Finding which of the 8 crystals of space group R3m that contain sulfur has a band gap of 0.35 eV, within 0.05 eV, meant calculating the candidates one after the other, which I did with LDA in GPAW. Each candidate's formation energy was already available from earlier calculations, and the table below lists them.

| candidate | formation energy (eV/atom) |
|---|---|
| SbAsTe2S | -0.149 |
| Sc2CS | -0.907 |
| ZnGaPS | -0.626 |
| VCu3Se3S | -0.519 |
| ZnAlPS | -0.767 |
| WS2 | -1.044 |
| ZnInPS | -0.497 |
| Sn4Se3S5 | -0.443 |

In earlier results for crystals of space group R3m that contain sulfur, the ones with a higher formation energy mostly have a smaller band gap, so I picked candidates with that in mind. My first choice was VCu3Se3S, and its band gap turned out to be 0.80 eV. This was too high, which called for a higher formation energy. I chose Sn4Se3S5 at -0.443 eV/atom, and the result was 0.36 eV. This is therefore the crystal the search was meant to find, reached after two runs.